For NaGdSeS (R3m), where does the mean nearest-neighbour distance hit 2.827 Å, to within 0.003 Å, as we vary the biaxial strain in the (0001) plane? We find out with PBEsol in VASP. What we have to work with is a fixed set of settings, namely -3, -1.5, 0, +1.5 and +3 %.

Our opening run at -1.5 % yields 2.813 Å. The value so far is too low, and since stretching a crystal usually moves its atoms apart, the next setting to try is +1.5 %, which gives 2.846 Å. From the last two runs, a straight line suggests about -0.2 %. So 0 % is next, being the nearest we have, and it comes out at 2.829 Å. That is within the tolerance of the target, so the search stops here.

Here are all of those runs again, listed in the order we did them.

| strain (%) | mean nearest-neighbour distance (Å) |
|---|---|
| -1.5 | 2.813 |
| 1.5 | 2.846 |
| 0 | 2.829 |